### Finding the pressure at which NbRuN2 (P3m1) reaches the wanted lattice parameter c

For NbRuN2 (P3m1), the aim is to find the pressure at which the lattice parameter c becomes 5.3932 Å, within 0.0050 Å. This was done with PBE, using VASP. I should say that runs are possible at 0, 3, 6 and 9 GPa and at nothing in between.

The first run was at 0 GPa, with a result of 5.4075 Å.

The value so far is too high. Since pressure usually shortens the lattice parameters, the next setting belongs on the side that corrects this, so I tried 6 GPa, which gives 5.3546 Å.

A straight line through the last two runs reaches the target at about 1.6 GPa. The nearest setting available is 3 GPa, which gave 5.3800 Å.

The closest result comes from 3 GPa, at 5.3800 Å, and it still lies outside the tolerance. The target of 5.3932 Å sits between the results for 0 GPa and 3 GPa, two neighbouring settings, and a straight line between those results would reach it at about 1.6 GPa.